Using PET-OMAD-S in UPET, we calculate the transverse speed of sound of 12 crystals of space group R-3m that contain boron one after another until one reaches 6.1 km/s within 0.1 km/s. The table below lists the mean atomic mass of each candidate, which is known beforehand.

| candidate | mean atomic mass (u) |
|---|---|
| YHf2B6 | 57 |
| ZrV2B6 | 29 |
| Y2HfB6 | 47 |
| ZrTa2B6 | 58 |
| TiTa2B6 | 53 |
| Nb2VB6 | 34 |
| Ta2NbB6 | 58 |
| ZrNb2B6 | 38 |
| AlB12C2 | 12 |
| Nb2MoB6 | 39 |
| Zr2TiB6 | 33 |
| Hf2VB6 | 53 |

For crystals of space group R-3m that contain boron, earlier results link a higher mean atomic mass to a lower transverse speed of sound in most cases, which directs the search.

Starting with Y2HfB6, we find a transverse speed of sound of 4.9 km/s. To bring the value up, we select Zr2TiB6, whose mean atomic mass of 33 u is lower, and obtain 6.1 km/s. The result identifies this crystal as the one sought.